### Search for a target substitution energy among sulfur-doped crystals

The aim is to find which of 12 sulfur-doped crystals has a substitution energy of 2.080 eV, within 0.200 eV. The substitution energy is calculated for one candidate at a time with r2SCAN in VASP.

For each candidate, the change in volume per atom has been determined in earlier calculations:

| candidate | crystal structure | defect | change in volume (%) |
|---|---|---|---|
| MgSe | wurtzite | S-doped, cell of 36 atoms | -0.821 |
| CdO | rock salt | S-doped, cell of 32 atoms | 3.206 |
| ZrOsP | P-62m | S-doped, cell of 27 atoms | 0.274 |
| CsO | Immm | S-doped, cell of 32 atoms | 3.776 |
| LiF | rock salt | S-doped, cell of 54 atoms | 5.301 |
| Zr3GeO8 | I-42m | S-doped, cell of 24 atoms | 6.790 |
| Ba3SrH6Se12N2 | P-6 | S-doped, cell of 24 atoms | -0.716 |
| GaAlAs2 | Cm | S-doped, cell of 32 atoms | -0.012 |
| Cs2IF | P4/mbm | S-doped, cell of 32 atoms | -1.658 |
| YSe | rock salt | S-doped, cell of 32 atoms | -0.629 |
| GaAgO2 | R-3m | S-doped, cell of 28 atoms | 4.165 |
| B5As2P3 | Imm2 | S-doped, cell of 30 atoms | -0.004 |

Earlier results for sulfur-doped crystals show that a larger change in volume per atom mostly goes with a higher substitution energy. This tendency guided the choice of candidates. The search begins with S-doped Ba3SrH6Se12N2, which gives -0.265 eV. Since the result is too low, S-doped CdO is chosen next for its larger change in volume per atom of 3.206 %. Its calculated value is 1.952 eV. This crystal is therefore the one sought.